We look for the biaxial strain in the (001) plane that gives Sr2TiSnO6 (Fm-3m) an in-plane stress of 3.15 GPa, within 0.60 GPa. Each run is a SevenNet-l3i5 calculation in SevenNet 0.13.0. Runs were possible at a fixed set of settings only. These were -2, -1, +1 and +2 %.

A first calculation at -1 % gives -3.21 GPa.

It is known that more stretching needs more tensile stress. With the value too low, the search turns to +1 %. The result there is 2.92 GPa.

The value is within the tolerance. No further runs are needed.